## The mean nearest-neighbour distance across crystals that contain ruthenium and how to locate a target value

Using SIESTA with RPBE, we calculate the mean nearest-neighbour distance of one candidate at a time until one of the 8 crystals that contain ruthenium comes within 0.0100 Å of 2.3710 Å.

The mean atomic mass of all candidates is known beforehand and is given in the table.

```
candidate            mean atomic mass (u)
NiRu2 (fluorite)                       87
RuW (P4/mmm)                          142
Co2PtRuSi8 (P4/mmm)                    53
CoIrRuW (Pmmm)                        134
CuPtIrRu (P4mm)                       138
Al2NiRu (P4mm)                         53
Co2PdRuSi8 (P4/mmm)                    46
NbAlRu2 (Heusler)                      81
```

The search is guided by a trend seen in earlier results for crystals that contain ruthenium, where a higher mean atomic mass mostly goes with a larger mean nearest-neighbour distance.

1. For CoIrRuW, our first candidate, the calculation gives 2.6755 Å.
2. Too high. We therefore choose Co2PtRuSi8, with a lower mean atomic mass of 53 u, and obtain 2.3674 Å.

So this crystal fits the target within the tolerance, and we stop here.